Adjustment of share of Pb replaced by Ge to set the lattice parameter a of SnPb3Se4 (Pm-3m)

The aim was to find the share of Pb replaced by Ge at which the lattice parameter a of SnPb3Se4 (Pm-3m) reached 6.02 Å, within 0.02 Å. This was answered with r2SCAN calculations in the unnamed code. Runs were possible only at the following settings: 0, 33.3, 66.7 and 100 %.

At 66.7 %, the first run gave 5.89 Å. The value was too low. With only one run, the direction was unknown, so a second run followed at 0 %, giving 6.14 Å.

From the last two runs, a linear estimate pointed to about 32 %. At 33.3 %, the nearest setting available, the result was 6.03 Å. The value lay within the tolerance, which ended the search.